To find an elastic constant C12 of 91 GPa within 10 GPa among 10 crystals that contain niobium, we calculated the candidates one at a time with SevenNet-l3i5 in SevenNet 0.13.0. The table below lists the formation energy of each candidate, as found in earlier calculations.

| candidate | structure | formation energy (eV/atom) |
|---|---|---|
| Ba2HfNbO6 | P4/mmm | -3.05 |
| Hf2TiNb2C5 | R3m | -0.81 |
| Ta2Nb3N5 | P-6m2 | -1.14 |
| TaNbPC | P-6m2 | -0.18 |
| NbCu | R-3m | 0.36 |
| TiNbRu2 | P4/mmm | -0.49 |
| NbTeF2 | P4/mmm | -1.71 |
| TaNb2C3 | I4/mmm | -0.56 |
| Li2NbVS6 | R3 | -0.83 |
| LuNbSi2O8 | I-4m2 | -2.89 |

In earlier results for crystals that contain niobium, the ones with a higher formation energy have mostly had a higher elastic constant C12 too. We use this to pick the next candidate.

First up is Ta2Nb3N5. Its elastic constant C12 comes out at 249 GPa. Too high. We move to a lower formation energy and try LuNbSi2O8 (-2.89 eV/atom), which gives 83 GPa. This crystal is the one we were after, and the search ends.